Which thickness of a film with (110) faces gives InSb (zinc blende) an electron affinity of 3.946 eV within 0.030 eV? Runs with PBE in SIESTA answer this. Of all settings, only 4.7, 9.4, 14.1 and 18.8 Å can be used for runs.

First run at 18.8 Å gives 4.096 eV.
9.4 Å is tried next, as the first run, made at the outermost setting, came out too high and left settings on one side only. Result: 3.690 eV.
The target lies between the results at 9.4 Å and 18.8 Å, so next 14.1 Å: 3.954 eV.
The search is complete after three runs, as this result lies within tolerance.